Calculations with PET-OMat-S in UPET are used to find the strain along [001] under uniaxial stress at which ZnSe (zinc blende) has a lattice thermal conductivity at 300 K of 14.84 W/(m K), within 0.05 W/(m K). Calculations can be performed at -2, -1, 0, +1 and +2 % only.

The search starts at 0 %, where the result is 15.65 W/(m K).

The value is above the target, and the direction is not yet known. A second run is made at -2 %, giving 15.84 W/(m K).

The last step went the wrong way. The next run is at +1 %, on the other side, and gives 15.28 W/(m K).

The last step went the right way but not far enough. The next run goes further, to +2 %, and gives 14.85 W/(m K).

That lies within the tolerance, which ends the search.

For reference, the runs described above appear below in the order of execution.

| strain (%) | lattice thermal conductivity at 300 K (W/(m K)) |
|---|---|
| 0 | 15.65 |
| -2 | 15.84 |
| 1 | 15.28 |
| 2 | 14.85 |